## Finding the strain along [001] under uniaxial stress at which Co2PdPt (Cmmm) has the wanted density

The question for Co2PdPt (Cmmm) is at which strain along [001] under uniaxial stress its density reaches 13.099 g/cm³, within 0.010 g/cm³. We answer it with PET-OMat-S calculations in UPET 0.3.1. The setup allows runs at -2, -1, 0, +1 and +2 % only, and nothing in between.

A first run at 0 % yields 13.031 g/cm³. Our current value was too low. Physics helps here: stretching a crystal usually lowers its density. That fixes the side of the next setting, -1 %, and the run there gave 13.096 g/cm³. This lies close enough to the target value of 13.099 g/cm³, so no further runs are needed.